Among 12 crystals of space group I-42m, we look for one whose minimum optical phonon frequency is 110 cm⁻¹, give or take 3 cm⁻¹, using LDA in CP2K to calculate one candidate after another.

The mean atomic masses of all candidates are known from the start:

| candidate | mean atomic mass (u) |
|---|---|
| In4AsP3 | 78 |
| Si7Ge | 34 |
| ZnCu2GeSe4 | 73 |
| KTl2AsO4 | 73 |
| Cu2HgPbTe4 | 131 |
| ZnCu2GeTe4 | 97 |
| GaInTl2Se4 | 114 |
| Si7Sn | 39 |
| TiCu2HgTe4 | 111 |
| Cu2HgGeS4 | 66 |
| Cu2HgGeTe4 | 114 |
| K2GaInSe4 | 72 |

The search is guided by earlier results for crystals of space group I-42m, in which a higher mean atomic mass usually came with a lower minimum optical phonon frequency.

The first candidate is Cu2HgGeTe4, with a minimum optical phonon frequency of 39 cm⁻¹. That is too low, so the next candidate should have a lower mean atomic mass: Si7Sn, at 39 u. It gives 110 cm⁻¹. That matches the target of 110 cm⁻¹ within the tolerance, so the search ends with this crystal.